For ZnS (zinc blende), the question is which thickness of a film with (110) faces gives a surface energy of 0.523 J/m² within 0.003 J/m². Each run is a PBEsol calculation in Quantum ESPRESSO. The entries for this crystal cover 3.8, 7.6, 11.4 and 15.1 Å and no other settings.

The search begins at 11.4 Å with a result of 0.530 J/m². This is too high, and one run does not show which way to go, so a second run is made at 15.1 Å. It gives 0.532 J/m². The last step went the wrong way, so 3.8 Å, on the other side, is next. It gives 0.430 J/m². Between 3.8 Å and 11.4 Å lies the target. At 7.6 Å, the result is 0.522 J/m². The result meets the target of 0.523 J/m² within the tolerance. The search is complete.